This memo tracks a search on ZrHf2S6 (R-3). The biaxial strain in the (0001) plane is varied until the volume per atom is 21.2 Å³ within 0.1 Å³. All runs use vdW-DF-cx in SIESTA 5.4.2. Runs are possible at -1, 0, +1 and +2 % only.

Run 1 at +1 % gives 21.8 Å³.

The value so far is too high. Since stretching a crystal usually gives it more volume, the next setting is −1 %. It gives 21.2 Å³. This is within the tolerance. The search ends after two runs.